## Selection from crystals that contain sulfur by effective hole mass

Target: an effective hole mass of 1.79 mₑ within 0.01 mₑ, among 8 crystals that contain sulfur. Each candidate was calculated individually with PBE using SIESTA 5.4.2. The minimum direct gap of each candidate, taken from earlier calculations, is listed below.

| candidate | structure | minimum direct gap (eV) |
|---|---|---|
| MgZn3SeS3 | Pm | 2.034 |
| BaLiB3S6 | Cc | 2.927 |
| BaS | rock salt | 2.529 |
| Mg2Hg2SeS3 | R3m | 0.779 |
| Mg2Zn4SeS5 | P3m1 | 1.933 |
| ZnAg2GeS4 | I-42m | 0.463 |
| TiZnSb2S6 | R3 | 0.873 |
| Be3HgS4 | Cm | 2.023 |

Earlier results for crystals that contain sulfur show that those with a larger minimum direct gap mostly have a larger effective hole mass. This trend guided the choice of candidates. The search starts with Mg2Zn4SeS5, which gives 0.65 mₑ. This is below the target, so a crystal with a larger minimum direct gap was chosen next: BaLiB3S6, whose minimum direct gap is 2.927 eV. It gives 1.79 mₑ. This crystal is the one sought, and the search ends after two runs.